For Al2In3As5 (Imm2), the share of As replaced by P is varied until the density lies within 0.050 g/cm³ of 4.563 g/cm³. The density at each setting is calculated with PBE in VASP 6.6.1. Runs are available only at 0, 20, 60, 80 and 100 %.

A first calculation at 80 % yields 4.034 g/cm³. The result is below the target. To learn the direction, a run at 100 % follows, which gives 3.828 g/cm³.

A straight line through the last two runs reaches the target at about 29 %. The nearest available setting, 20 %, gives 4.589 g/cm³. The result matches the target of 4.563 g/cm³ within the tolerance, so the search stops after three runs.